This record addresses the following question: at which pressure does the band gap of CS2 (rutile) reach 3.63 eV, within 0.04 eV? The answer is determined by calculations with HSE03 in VASP. The geometries used here were obtained from an earlier relaxation with HSE06+D3. Results exist for the settings 0, 0.5, 1 and 2 GPa only. Intermediate settings were not computed.

The search begins at 0 GPa, where the result is 3.83 eV.

The search began at the end of the range of settings. That result exceeded the target, which leaves settings in only one direction. Accordingly, 1 GPa followed, with a result of 3.43 eV.

A straight line through the last two runs reaches the target at about 0.50 GPa. The nearest available setting is 0.5 GPa, which gives 3.61 eV.

This is within the tolerance, and the search ends here.

The following table gives all runs described above, in the order in which they were made.

| pressure (GPa) | band gap (eV) |
|---|---|
| 0 | 3.83 |
| 1 | 3.43 |
| 0.5 | 3.61 |